## Progress report: biaxial strain in the (001) plane and the density of Zr2NiPtSi4 (Pm)

This part concerns Zr2NiPtSi4 (Pm). Using PBE calculations in GPAW 26.7.0, I search for the biaxial strain in the (001) plane at which its density is 7.389 g/cm³, give or take 0.010 g/cm³. I can only run calculations at the following settings: -2, -1, 0, +1 and +2 %.

My first calculation was at 0 %. The result is 7.452 g/cm³. The value so far was too high. Since stretching a crystal usually lowers its density, I moved to +1 %, on the side this points to, and obtained 7.383 g/cm³. This is within the tolerance, so I stopped the search after two runs.